Among 13 crystals that contain bismuth, one with a shear modulus of 32.63 GPa, to within 2.00 GPa, is sought. Each candidate is calculated in turn with PBE in VASP. For each candidate, the formation energy is known from earlier calculations:

| candidate | structure | formation energy (eV/atom) |
|---|---|---|
| YBiO4 | I4_1/amd | -1.8648 |
| BiSb | P2_1/m | 0.0070 |
| LiBiO3 | R-3c | -1.2061 |
| YPdBi | half-Heusler | -0.9470 |
| BiAsO4 | Cmcm | -1.2681 |
| ScGa2BiO6 | R3 | -2.0279 |
| BaNaTiBiO6 | F-43m | -2.0505 |
| K2TaBiO6 | Fm-3m | -1.8714 |
| Ga3BiP2 | I-4m2 | -0.1740 |
| LiTi2BiO6 | Pmm2 | -2.4839 |
| Ba6BiSbN2 | P-6m2 | -0.8000 |
| TlBi2 | P6/mmm | -0.0128 |
| LaGa2BiO6 | R3 | -2.0741 |

The choice among crystals that contain bismuth is guided by earlier results. Within crystals that contain bismuth, a higher formation energy mostly comes with a lower shear modulus. BiSb comes first and gives a shear modulus of 17.21 GPa. Too low, so the search moves to a lower formation energy. Ga3BiP2, with -0.1740 eV/atom, gives 31.35 GPa. This crystal meets the target of 32.63 GPa, so the search stops here.